The aim is to find, among 9 crystals of space group P6_3/m, one with a volume per atom of 32.948 Å³, within 0.700 Å³. Candidates are calculated one by one with PBE+D3(BJ) in VASP 6.6.1. Known mean atomic masses of the candidates:

```
candidate	mean atomic mass (u)
Si3Bi2O9	46
Sr3GaN3	54
Si3Sb2O9	34
Si3As2O9	27
Si3N4	20
Sn3N4	59
LaBr3	95
LaCl3	61
Ge3Sb4	101
```

In earlier results for crystals of space group P6_3/m, those with a higher mean atomic mass mostly have a larger volume per atom. The choice of candidate follows this trend.

The first candidate is Si3As2O9, with a volume per atom of 13.490 Å³. Too low, so the search moves to a higher mean atomic mass and takes Ge3Sb4 (101 u), which yields 32.632 Å³. With this result, the crystal sought is found after two runs.